From 9 crystals of space group P2_1/m that contain tin, a crystal with a minimum optical phonon frequency of 43 cm⁻¹, within 2 cm⁻¹, was sought. Each candidate was calculated individually with PET-MAD-S 1.6 in UPET. For each candidate, the mean nearest-neighbour distance was already available from earlier calculations and is listed here.

| candidate | mean nearest-neighbour distance (Å) |
|---|---|
| In2CuSn | 2.7479 |
| CuAu2Sn | 2.7130 |
| Hf2SiSn | 2.6820 |
| TiSnO3 | 1.8876 |
| CuAg2Sn | 2.7447 |
| Ge2SnN4 | 1.8628 |
| GeSn2N4 | 1.9228 |
| CuPd2Sn | 2.6406 |
| CdAg2Sn | 2.9361 |

Candidates were selected using the trend found earlier for crystals of space group P2_1/m that contain tin: a larger mean nearest-neighbour distance mostly came with a lower minimum optical phonon frequency. The search began with GeSn2N4, which gave 63 cm⁻¹. As the last result was too high, the search moved to a larger mean nearest-neighbour distance and took CuPd2Sn (2.6406 Å), giving 51 cm⁻¹. Since the value exceeded the target, the next candidate had a larger mean nearest-neighbour distance. This was CdAg2Sn (2.9361 Å), which gave 41 cm⁻¹. This crystal met the requirement, and the search ended after three runs.